Among 12 sheets that contain phosphorus, we look for a band gap of 1.641 eV, within 0.070 eV. Calculations with PBE in VASP handle one candidate at a time.

For each candidate, the mean nearest-neighbour distance comes from earlier calculations. They are listed below.

```
candidate	mean nearest-neighbour distance (Å)
BP	1.855
Cd2PI	2.636
W3MoP4Br4	2.510
AlP	2.274
Mn2SbPSe6	2.439
SbAs3P3I3	2.590
ZnCuPCl	2.306
GaP	2.262
SnPS3	2.221
Ga2SbPSe6	2.451
Sb3AsP3I3	2.680
Si2GeP3	2.295
```

Earlier results for sheets that contain phosphorus show a pattern. Those with a larger mean nearest-neighbour distance mostly have a smaller band gap. That helps steer the search.

First up is SbAs3P3I3, with a result of 0.000 eV.

That is too low, so the next candidate should have a smaller mean nearest-neighbour distance. The choice is SnPS3, whose mean nearest-neighbour distance is 2.221 Å. It gives 1.603 eV.

This crystal matches 1.641 eV closely enough. The search is over.